### Finding the biaxial strain in the (001) plane that gives TiN (rock salt) a chosen Fermi velocity

The aim is to find the biaxial strain in the (001) plane at which TiN (rock salt) has a Fermi velocity of 6.552 ×10⁵ m/s, within 0.020 ×10⁵ m/s. Each run is a PBE calculation in CP2K. Runs can only be done at 0, +1.2, +2.4 and +3.6 %.

The first setting is 0 %, and it gives 7.034 ×10⁵ m/s. The first run used a setting at one end of the range, and its result was too high. Only settings on one side of it remain. The next run uses +1.2 % and gives 6.871 ×10⁵ m/s.

By a linear estimate from the last two runs, the target lies at about +3.5 %. The next run uses the nearest setting, +3.6 %, and gives 6.559 ×10⁵ m/s. This result is close enough to the target, so no further run is needed.